Crystals that contain silicon with a chosen Young's modulus

This entry searches 11 crystals that contain silicon for one with a Young's modulus of 283.78 GPa, within 20.00 GPa. Each candidate is calculated in turn with r2SCAN+D3(BJ)-ATM in the unnamed code. From earlier calculations, the candidates have the following values of volume per atom.

```
candidate  structure  volume per atom (Å³)
TiSiO4       P-42_1m                   9.0
SiSn        wurtzite                  26.9
SiSn            Pmm2                  26.8
SiSn       rock salt                  21.8
SiO2          rutile                   7.8
SiSn       NiAs type                  22.2
NbSiO4          Cmmm                   9.6
ZrSiO4          Cmmm                  10.2
SnSiO4          Cmmm                   9.8
SiGeO4       P-42_1m                   8.5
LaTaSi2O8      I-4m2                  11.7
```

Earlier results for crystals that contain silicon show that those with a larger volume per atom mostly have a lower Young's modulus, which helps guide the choice. The search starts with SiGeO4, which gives 456.12 GPa. Since the result is above the target, a crystal with a larger volume per atom comes next. LaTaSi2O8, at 11.7 Å³, gives 197.49 GPa. A linear estimate based on the last two results gives a volume per atom of about 10.6 Å³. Since ZrSiO4 is nearest among those left, at 10.2 Å³, it is calculated next and gives 343.52 GPa. Here the search comes to an end. Going by the rule that guided it and the results in hand, the crystal being sought would have a volume per atom between 10.2 Å³ and 11.7 Å³. None of the candidates still untried falls there. For reference, the closest result was 343.52 GPa, obtained for ZrSiO4.